We seek the biaxial strain in the (001) plane at which the density of TiNi2Pt2Mo (C2/m) comes to 12.77 g/cm³, within 0.02 g/cm³. Each run is a calculation with PBE in GPAW. The settings open to calculation are -1, 0, +1 and +2 %.

At 0 %, the calculation yields 12.82 g/cm³. The value so far is too high. It is known that stretching a crystal usually lowers its density. The next setting is therefore +2 %, on the side this points to. It gives 12.59 g/cm³.

The target lies between the results at 0 % and +2 %. The next run is therefore at +1 %, between the two, and gives 12.70 g/cm³. The search therefore finds no suitable setting. The target of 12.77 g/cm³ lies between the results of the adjacent settings 0 % and +1 %. Both lie outside the tolerance. The closer one is 0 %, which yields 12.82 g/cm³. Interpolating linearly between the two gives about +0.4 %.

The following table gathers the runs just described. Their order is the order of execution.

| strain (%) | density (g/cm³) |
|---|---|
| 0 | 12.82 |
| 2 | 12.59 |
| 1 | 12.70 |